The mean nearest-neighbour distance of TiAlBi2O6 (P4/mmm) is calculated at several values of pressure with r2SCAN in VASP, until it reaches 2.052 Å to within 0.001 Å. Runs can be carried out at 0, 1.5, 3 and 6 GPa, and nowhere in between.

At 0 GPa, the first calculation gives 2.056 Å.

At this stage the result is too high. It is known that pressure usually brings the atoms closer together, so the search moved to 1.5 GPa, which gave 2.051 Å.

As this is within the tolerance around the target, the search ends.

An interpolation between the runs puts the point of exactly 2.052 Å at roughly 1.20 GPa.